### ZrTiO4 (Cm): finding the right biaxial strain in the (010) plane for a target in-plane stress

What biaxial strain in the (010) plane puts the in-plane stress of ZrTiO4 (Cm) at 3.544 GPa? Within 0.900 GPa is good enough. We try settings one by one with rigid-ion Morse in LAMMPS. Runs are possible at -2.4, -1.2, +1.2 and +2.4 %. That's the full list.

Let's begin at −2.4 %. We get −9.888 GPa. The last value was too low. We know more stretching needs more tensile stress. That tells us the side to search. −1.2 % is next, and it gives −4.665 GPa.

Draw a straight line through the last two runs. It hits the target at about +0.7 %. The nearest setting we can use is +1.2 %. There we get 4.134 GPa. This one is within the tolerance. So we are finished. It took three runs.